Determination of the share of Zn replaced by Cd that yields a prescribed volume per atom in MgZnTe2 (P3m1)

Calculations with PBEsol in VASP are used to find the share of Zn replaced by Cd for which MgZnTe2 (P3m1) attains a volume per atom of 31.0 Å³, to within 0.2 Å³. The settings considered here are restricted to 0, 33.3, 66.7 and 100 %.

A first calculation at 100 % gives 33.8 Å³. Since the result at the outermost setting already exceeded the target, only settings on one side were left. The calculation was then repeated with 33.3 %, which gave 31.6 Å³.

From a straight line through the two most recent results, the target is expected at about 15 %. The run is made at 0 %, the nearest available setting, and gives 30.6 Å³. No setting was found that meets the target. The results for 0 % and 33.3 %, which are adjacent, enclose 31.0 Å³, yet both lie outside the tolerance. The nearest value, 30.6 Å³, is obtained with 0 %, and a straight line between the two results reaches the target at roughly 13 %.